### Search among films that contain magnesium for a target band gap

Goal: find among 15 films that contain magnesium a crystal whose band gap is 1.753 eV, within 0.100 eV. Each candidate was calculated separately with PBEsol in VASP.

From earlier calculations we had the following values of mean nearest-neighbour distance for the candidates.

```
candidate          crystal structure                     film  mean nearest-neighbour distance (Å)
MgSc6Al3Ag2(110)                   –   7 Å, Ag at the surface                                 2.88
Mg2Ag(001)                    I4/mmm                    5.0 Å                                 2.82
La2MgTiO6(010)                P2_1/c                   11.1 Å                                 2.02
Mg2ZnHgSe4(010)                   Cm                    8.4 Å                                 2.48
MgAgSn(001)                        –  10 Å, Sn at the surface                                 2.81
MgCdSe2(110)                   I-42d                   17.0 Å                                 2.56
CaLi4MgSi2(11-20)                R3m                    9.0 Å                                 2.64
MgCdTe2(110)                   I-42d                    6.9 Å                                 2.75
MgGaN(100)                    P4/nmm                    6.3 Å                                 1.91
MgZnTe2(11-20)                   R3m                    4.4 Å                                 2.60
MgHg2S3(11-20)                  P3m1                    6.2 Å                                 2.44
MgCd2C3N6(010)                  C2/m                    5.2 Å                                 1.46
MgZnSeS(11-20)                   R3m                   10.0 Å                                 2.37
Mg2Si(111)              antifluorite                    3.7 Å                                 2.70
MgZn3CdSe5(11-20)                R3m                    6.1 Å                                 2.43
```

We used a trend from earlier results for films that contain magnesium: those with a larger mean nearest-neighbour distance mostly have a smaller band gap.

The first candidate was MgZn3CdSe5(11-20), and its band gap came out as 2.059 eV. This was too high, so a crystal with a larger mean nearest-neighbour distance came next: MgCdSe2(110), whose mean nearest-neighbour distance is 2.56 Å. It gave 1.774 eV. This was the crystal we were looking for, so the search ended after two runs.